**Searching for a wanted effective electron mass across crystals that contain cadmium**

Among 15 crystals that contain cadmium, we look for one whose effective electron mass comes to 0.22 mₑ, allowing 0.01 mₑ either way. We calculate the effective electron mass with r2SCAN+D3(BJ) in the unnamed plane-wave code, one crystal at a time.

The following table gives one value per candidate: its band gap, as found in earlier calculations.

```
candidate,band gap (eV)
Zn3CdSe2S2 (R3m),1.9
Cd2AsPSe6 (R3),1.5
Sc3ZnGaCdO8 (R3m),3.3
Cd4Te2SeS (P3m1),0.6
ZnAl3GaCdO8 (R3m),3.6
TiCd2SiO6 (Fm-3m),1.2
CdS (zinc blende),1.6
ZnCd3TeSe3 (R3m),1.1
CdMoTeO6 (P-42_1m),3.5
CdCl2 (R-3m),4.2
Zn4Cd4SeS7 (P3m1),1.8
ZnGa2CdCu2S6 (P1),0.9
Al2Cd2Se5 (P-3m1),1.1
Na6CdBr8 (Fm-3m),4.0
Cd2SiGeN4 (I-4),1.8
```

Earlier calculations on crystals that contain cadmium show a trend that guides our choice: crystals of this kind with a larger band gap mostly have a larger effective electron mass.

To begin, we calculate ZnCd3TeSe3 and obtain an effective electron mass of 0.10 mₑ. Too low, so next comes Cd2AsPSe6 with a larger band gap of 1.5 eV, giving 0.22 mₑ. The result for Cd2AsPSe6, 0.22 mₑ, meets the target of 0.22 mₑ. The search is finished after two runs.